Which of 12 crystals that contain indium has an effective hole mass of 0.82 mₑ, within 0.03 mₑ? We calculate the effective hole mass with PBEsol in VASP, one candidate at a time. The table below lists the band gap of each candidate, taken from earlier calculations.

| candidate | structure | band gap (eV) |
|---|---|---|
| MgInBr3 | Pnma | 1.674 |
| Al5Ga2InSb2As6 | Pm | 0.551 |
| Al3InAs4 | P-43m | 1.321 |
| InAg7O4 | R-3m | 0.336 |
| Al3GaIn2Sb2As4 | Cm | 0.489 |
| GaIn4AsP4 | Cm | 0.395 |
| AlIn3N4 | C2/m | 0.682 |
| InAlSb2 | P-4m2 | 0.483 |
| InGaZnO4 | R3m | 1.159 |
| Al2InP3 | Cm | 1.703 |
| Al2In3As4P | Cm | 0.550 |
| In6AsP5 | P-4m2 | 0.377 |

Among crystals that contain indium, earlier results show that the effective hole mass is mostly larger when the band gap is larger. This guides our choice of candidate.

To begin, we take InAlSb2, which gives 0.08 mₑ. The result is below the target. Following the rule of thumb, we move to a larger band gap and choose MgInBr3 (1.674 eV), which gives 0.81 mₑ. We are now close enough to the target of 0.82 mₑ, and this crystal is the one we wanted.